Which of 11 crystals of three elements has a minimum direct gap of 5.072 eV, within 0.200 eV? We calculate the minimum direct gap with G0W0@PBEsol in VASP 6.6.1, one candidate at a time. These calculations use structures relaxed earlier with PBE. The mean atomic mass of every candidate is already known:

| candidate | mean atomic mass (u) |
|---|---|
| BaMgSe2 (R-3m) | 79.9 |
| Mg2ZnO3 (Immm) | 27.0 |
| KBrO3 (R3m) | 33.4 |
| NaAlO2 (R-3m) | 20.5 |
| ZrHf2O6 (Immm) | 60.5 |
| CdSiO3 (R-3c) | 37.7 |
| TaTl3Se4 (I-43m) | 138.7 |
| TiSiO4 (P-42_1m) | 23.3 |
| Na3SbSe4 (I-43m) | 63.3 |
| NaCoO2 (P-3m1) | 28.5 |
| GaAlSb2 (R3m) | 85.1 |

For crystals of three elements, earlier results link a higher mean atomic mass to a smaller minimum direct gap in most cases. The search uses this to pick candidates. The search begins with NaAlO2, whose minimum direct gap is 7.365 eV. That is too high, so the next candidate has a higher mean atomic mass: ZrHf2O6, at 60.5 u. It gives 5.051 eV. This crystal is the one the search looks for, and the search ends after two runs.